Finding the shear strain between [0001] and [1-100] that gives LiScF4 (R-3m) a target band gap

At what shear strain between [0001] and [1-100] does the band gap of LiScF4 (R-3m) reach 5.904 eV, within 0.009 eV? We answer this with PBE calculations in Quantum ESPRESSO. The settings open to us are limited to 0, +1.5, +3 and +4.5 %.

Starting at 0 %, we obtain 6.014 eV. Starting from an extreme setting gave a value above the target. That leaves only the settings on one side, and +3 % comes next, at 5.933 eV. Drawing a straight line through the last two results suggests about +4.1 %. The nearest setting we can use is +4.5 %, giving 5.887 eV. No available setting hits 5.904 eV closely enough. It sits between the values for the neighbouring settings +3 % and +4.5 %, with +4.5 % the closer at 5.887 eV. A linear estimate between the two reaches the target at about +3.9 %.